The pressure at which the change in volume per atom of Zr2HfCN2 (P3m1) reaches -2.8 %, within 0.1 %, was sought by calculations at the MACE-MPA-0 level with MACE. Only the settings 2, 4, 6 and 8 GPa can be used for the runs.

The starting point was 4 GPa, for which -1.5 % was found. The first value lies above the target. To establish which way to proceed, a second run was carried out at 6 GPa. The result was -2.2 %. A linear estimate from the two most recent runs gives about 7.7 GPa. Since 8 GPa is the nearest available setting, it was used. The result was -2.8 %. This lies within the tolerance, and the search is ended.

All runs described above are listed in the table below in the order in which they were performed.

| pressure (GPa) | change in volume (%) |
|---|---|
| 4 | -1.5 |
| 6 | -2.2 |
| 8 | -2.8 |